Which of 11 films with (0001) faces has an electron affinity of 5.41 eV, to within 0.20 eV? Calculations with r2SCAN in GPAW, one candidate at a time, answer this. The crystal structures were relaxed beforehand with PBE. From previous calculations, the band gap of each candidate is as follows.

\begin{tabular}{lrrr}
\hline
candidate & crystal structure & film & band gap (eV) \\
\hline
Y2O3(0001) & P-3m1 & 5.9 Å & 4.5 \\
Tl6TeO6(0001) & R-3 & 7.5 Å & 2.1 \\
Te(0001) & P3\_121 & 6.0 Å & 0.5 \\
Ge4Cl(0001) & – & 13 Å, H-capped, Cl at the surface & 0.3 \\
In2Se3(0001) & R-3c & 6.3 Å & 1.1 \\
Ge4F(0001) & – & 13 Å, H-capped, F at the surface & 0.3 \\
AlGaO3(0001) & – & 9 Å, Ga at the surface & 4.2 \\
Rb3Bi(0001) & P6\_3/mmc & 17.4 Å & 0.3 \\
Ge4Br(0001) & – & 13 Å, H-capped, Br at the surface & 0.3 \\
Al2GaBiO6(0001) & – & 9 Å, Bi at the surface & 4.1 \\
Ga2O3(0001) & R-3c & 9.1 Å & 3.3 \\
\hline
\end{tabular}

In earlier work on films with (0001) faces, the electron affinity has generally been smaller where the band gap is larger, so we pick candidates with that in mind.

Starting with Y2O3(0001), the result is 2.20 eV.

The result is too low. Choosing a smaller band gap, we take In2Se3(0001), whose band gap is 1.1 eV, and get 4.85 eV.

From a straight line through the last two results, the band gap we want is about 0.4 eV. The nearest remaining candidate is Te(0001) (0.5 eV), giving 5.35 eV.

Te(0001) meets the target with 5.35 eV, after three runs in all.